Among 8 crystals of space group I4/mmm that contain silicon, the one with an entropy at 298 K of 34 J/(K·mol of atoms), within 1 J/(K·mol of atoms), was sought. The entropy at 298 K was calculated for one candidate at a time with PET-OMAD-S in UPET.

The candidates are listed below together with their volume per atom, as determined in earlier calculations.

```
candidate  volume per atom (Å³)
BaZn2Si2                 19.809
LuCu2Si2                 14.823
ScCo2Si2                 13.234
TaSi2                    14.410
LaNi2Si2                 15.836
LuPd2Si2                 16.305
HfNi2Si2                 13.257
YRu2Si2                  16.225
```

For crystals of space group I4/mmm that contain silicon, earlier results indicate that the entropy at 298 K is mostly higher where the volume per atom is larger. This was taken into account when the candidates were chosen.

The calculation for YRu2Si2, taken first, gave 27 J/(K·mol of atoms).

A crystal with a larger volume per atom was needed after this low value, and BaZn2Si2, at 19.809 Å³, was calculated, giving 34 J/(K·mol of atoms).

The search was accordingly concluded, this crystal being the one that was looked for.